Among 13 crystals that contain silver, one is to be found whose Young's modulus equals 55 GPa within a tolerance of 4 GPa. The candidates are calculated one after another, with PET-OMat-S in UPET 0.3.1.

Earlier calculations give the volume per atom of the candidates, which is tabulated below.

| candidate | structure | volume per atom (Å³) |
|---|---|---|
| Ag3Au2Pt | C2 | 17.32 |
| CoAgAu4Sn6 | P3m1 | 22.60 |
| MnAlCdAgO4 | I-4 | 14.19 |
| Al3AgPtRh | P4mm | 14.95 |
| Ag5AuPt6 | I4/mmm | 16.56 |
| Al3AgAsPTe2 | I2_12_12_1 | 26.44 |
| Co2AgSn | Heusler | 14.49 |
| CoAgMo6 | Pm-3 | 15.31 |
| Li2TlAg | Heusler | 18.03 |
| Ni4CuAgSnSb | I-4m2 | 14.07 |
| AgI | zinc blende | 36.40 |
| Sr2AgAuP2 | P-6m2 | 23.66 |
| Ni2Cu3Ag3 | P-6m2 | 14.71 |

Among crystals that contain silver, a larger volume per atom has mostly been found to go with a lower Young's modulus. The choice of candidates is guided accordingly. A first calculation is made for Ag3Au2Pt, giving 83 GPa. The value lies above the target. A candidate with a larger volume per atom is therefore needed, and CoAgAu4Sn6, with 22.60 Å³, is calculated, giving 55 GPa. Since the target of 55 GPa is met within the tolerance, this crystal is taken as the answer.